There are 11 crystals that contain cadmium to choose from, and the one wanted has a Debye temperature of 193.95 K, to within 5.00 K. Its Debye temperature is found by calculations with PBEsol in VASP 6.6.1, done for one candidate after another.

The following table shows the volume per atom of the candidates, which is known from earlier calculations.

```
candidate             volume per atom (Å³)
Al2GaCd3As3Se3 (Cm)                 25.192
CdCoNiGe (P4mm)                     13.186
MgCd3Te2Se2 (P3m1)                  30.930
Cd5TeSe2S2 (Imm2)                   27.834
ZnCd2Se3 (P3m1)                     26.228
ZnCd2SeS2 (P3m1)                    23.969
Cd3PbF8 (Pm-3m)                     13.993
NbCd3 (Cu3Au type)                  18.974
Cd2HgS3 (Imm2)                      25.037
SrGa2Cd2 (I4/mmm)                   22.756
Mg3ZnCd2Se3S3 (P31m)                24.343
```

Earlier results for crystals that contain cadmium show that those with a larger volume per atom mostly have a lower value of the Debye temperature. This was used to guide the choice of candidates.

Starting with Cd3PbF8, the Debye temperature comes out as 274.32 K.

The result lies above the target, so SrGa2Cd2 is tried next, as its volume per atom is larger (22.756 Å³). It gives 256.28 K.

Since the result is above the target, a crystal with a larger volume per atom is chosen next. This is Cd5TeSe2S2, whose volume per atom is 27.834 Å³, and it gives 189.30 K.

With this value inside the tolerance, this crystal is the one that was looked for.